Ionisation energy as a selection criterion for sheets that contain aluminium

This entry seeks a crystal with an ionisation energy of 8.18 eV, within 0.10 eV, among 11 sheets that contain aluminium. Each candidate is calculated in turn with r2SCAN, using the unnamed plane-wave code.

Earlier calculations give the band gap of every candidate, as set out in the following table.

| candidate | band gap (eV) |
|---|---|
| AlClO | 6.854 |
| MgAl2H8 | 5.380 |
| AlGaIn2Se4 | 1.840 |
| AlN | 3.462 |
| GaAl3N4 | 3.344 |
| Ga3AlN4 | 2.996 |
| AlCl3 | 6.309 |
| Al2SeS | 2.329 |
| Al6Se5S | 2.293 |
| AlF3 | 9.790 |
| GaAlN2 | 3.192 |

Among sheets that contain aluminium, a larger band gap has mostly gone with a higher ionisation energy in earlier results, and the choice is guided by this. For AlN, the first candidate, the ionisation energy comes out at 5.55 eV. The result falls short of the target. The next candidate is therefore AlClO, whose band gap is larger at 6.854 eV, and it yields 8.24 eV. The result falls within the tolerance of the target, so this is the crystal being sought.